Among 13 crystals of four elements, one with an effective electron mass within 0.03 mₑ of 0.18 mₑ is sought. Calculations with r2SCAN in GPAW are run for one candidate at a time. The geometries come from an earlier relaxation with PBEsol. For each candidate, the band gap is already known from earlier calculations:

| candidate | band gap (eV) |
|---|---|
| MgGaInTe4 (I-4) | 1.6 |
| Al2GaInSe6 (R3) | 0.8 |
| Ga4InBN6 (P3m1) | 1.2 |
| ZnCdHg2Te4 (I-42m) | 0.5 |
| ScGaCu2O4 (P-3m1) | 1.3 |
| GaIn2BN4 (Pm) | 1.1 |
| NaTi2BiO6 (P4/mmm) | 2.4 |
| MgZn2TeS2 (P3m1) | 1.0 |
| ScAl2InN4 (P3m1) | 2.1 |
| KLiH2S2 (P-4m2) | 3.7 |
| RbK3Na4Te4 (P-43m) | 2.6 |
| Li2NbBiO6 (R3) | 2.0 |
| K3Cr2CuO8 (P-3m1) | 1.2 |

Guided by earlier results for crystals of four elements, the search assumes that a larger band gap mostly means a larger effective electron mass. The first candidate is ZnCdHg2Te4, and its effective electron mass comes out as 0.04 mₑ. That is too low, so a crystal with a larger band gap comes next: Al2GaInSe6, with 0.8 eV. It gives 0.08 mₑ. A linear estimate from the last two results gives a band gap of about 1.6 eV. With 1.6 eV, MgGaInTe4 is the closest of the remaining crystals, and it yields 0.44 mₑ. Following a straight line through the previous two results, a band gap of about 1.0 eV should hit the target. The candidate nearest to that is MgZn2TeS2 (1.0 eV), giving 0.20 mₑ. Here the search is complete. This is the crystal that matches 0.18 mₑ.